Finding the pressure that gives SnGeSiC (Pmm2) a chosen density

At which pressure does the density of SnGeSiC (Pmm2) reach 5.65 g/cm³, within 0.05 g/cm³? We answer this with PBEsol calculations in Quantum ESPRESSO 7.5. The calculations cover only the settings 0, 5, 10 and 20 GPa.

We start the search at 0 GPa, which gives 5.37 g/cm³. So far the value is too low. Given that pressure raises the density, the search turns to 10 GPa, where the calculation yields 5.89 g/cm³. A straight line through the two latest runs meets the target near 5.4 GPa. The closest setting on offer is 5 GPa. It returns 5.65 g/cm³. This meets the target 5.65 g/cm³ within the tolerance and ends the search after three runs.